The objective is to find, among 10 films that contain carbon, a crystal whose work function is 4.80 eV within 0.05 eV. Each candidate is calculated separately with PBE in Quantum ESPRESSO. The candidates and their mean nearest-neighbour distance, as obtained in earlier calculations, are listed in the table below.

```
candidate	crystal structure	film	mean nearest-neighbour distance (Å)
Nb2SiC(110)	P4/mmm	7.3 Å	2.2847
MoC(11-20)	WC type	8.8 Å	2.1271
Zr2CS(11-20)	P6_3/mmc	6.8 Å	2.3231
TaNbC2(11-20)	P-6m2	9.2 Å	2.1656
Nb2C(11-20)	CdI2 type	4.7 Å	2.0999
MoSi3C4(11-20)	P3m1	7.8 Å	1.8575
Si3C(11-20)	R3m	6.8 Å	1.9873
HfC(001)	rock salt	9.3 Å	2.2771
Nb2CN(100)	C2/m	20.0 Å	2.1698
Nb2MoCN2(11-20)	P-6m2	7.4 Å	2.1189
```

Previous results for films that contain carbon suggest that a larger mean nearest-neighbour distance is mostly accompanied by a smaller work function. The next candidate is chosen on this basis.

The search begins with Nb2SiC(110). Its work function is calculated as 4.33 eV.

Since the result falls short of the target, the next candidate should have a smaller mean nearest-neighbour distance. This is TaNbC2(11-20) (2.1656 Å), which gives 3.92 eV.

The result for TaNbC2(11-20) moved away from the target, contrary to the rule of thumb. This indicates that the mean nearest-neighbour distance is not the sole factor. The search continues. Since the result falls short of the target, the next candidate should have a smaller mean nearest-neighbour distance. This is Si3C(11-20) (1.9873 Å), which gives 4.75 eV.

The crystal sought has thus been found after three runs.